The question here is which biaxial strain in the (100) plane gives KNbCuN2 (P-4m2) a density of 4.39 g/cm³, within 0.01 g/cm³, and we settled it with PBEsol calculations in VASP. Calculations are available only at -0.8, 0, +0.8 and +1.6 %, so the answer is limited to these settings.

We started at 0 %, which gives 4.43 g/cm³. The value so far is too high, and since stretching a crystal usually lowers its density, the next run moved to +0.8 %, which gave 4.39 g/cm³. This is within the tolerance, which ends the search after two runs.